I wanted to know at which share of In replaced by Al the formation energy of In4Sb3N (P-43m) would come to -0.1539 eV/atom, within 0.0200 eV/atom. This was worked out with rev-vdW-DF2 calculations in CP2K. Calculations could be done only for the settings 0, 25, 50, 75 and 100 %, and no values between or beyond these were available.

The search began at 25 %, with a result of 0.0171 eV/atom. The value was above the target. Since one run could not show the direction, a second run was made at 75 %, which gave -0.1405 eV/atom. Since this lay within the tolerance, no further runs were needed, and two runs had been made in total.